### Screening films with (100) faces for a target ionisation energy

We search 11 films with (100) faces for one with an ionisation energy of 5.140 eV (to within 0.100 eV), calculating candidates one by one with r2SCAN in GPAW. We start from the band gap of the candidates, as found in earlier calculations.

```
candidate      crystal structure             film  band gap (eV)
In3SbAs2(100)              I-4m2            8.8 Å          0.922
BaZrS3(100)                 Pnma            7.1 Å          1.984
AlIn2Sb3(100)              I-4m2            4.6 Å          1.338
SnO2(100)                 rutile            7.3 Å          2.151
Al4GaSb5(100)               Imm2            8.7 Å          1.019
SrBrF(100)                P4/nmm           10.4 Å          4.917
ZrSe2(100)                Pca2_1           13.3 Å          1.119
AlInAsP(100)              Pmn2_1            6.1 Å          0.970
NbVBi2O8(100)              I-4m2           11.1 Å          2.839
SiC(100)                    Pmma            9.0 Å          0.359
Si2Ge3Sn(100)              I-4m2  8.1 Å, H-capped          1.075
```

Since earlier results for films with (100) faces mostly pair a larger band gap with a higher ionisation energy, we choose candidates accordingly.

The first result, for SiC(100), is 4.420 eV.

Since the value falls short, we try Si2Ge3Sn(100), whose band gap is larger at 1.075 eV. It gives 4.470 eV.

The result is below the target. Next is AlIn2Sb3(100), with a larger band gap of 1.338 eV, giving 5.083 eV.

That matches the target of 5.140 eV, so this is the crystal sought.